This memo describes a search for the strain along [0001] under uniaxial stress at which Zn3CdTe4 (P3m1) has a band gap of 0.668 eV, with a tolerance of 0.005 eV. The calculations use PBE in CP2K. Only the following settings can be evaluated: 0, +0.5, +1 and +1.5 %.

The starting point is 0 %. The result there is 0.698 eV.

With the first run at the limit of the range giving too high a value, the remaining settings all lie on one side of it. Of these, +1 % is taken next. The result is 0.635 eV.

A straight line through the last two runs reaches the target at about +0.48 %. The nearest available setting is +0.5 %, which gives 0.667 eV.

This satisfies the tolerance, and the search is concluded.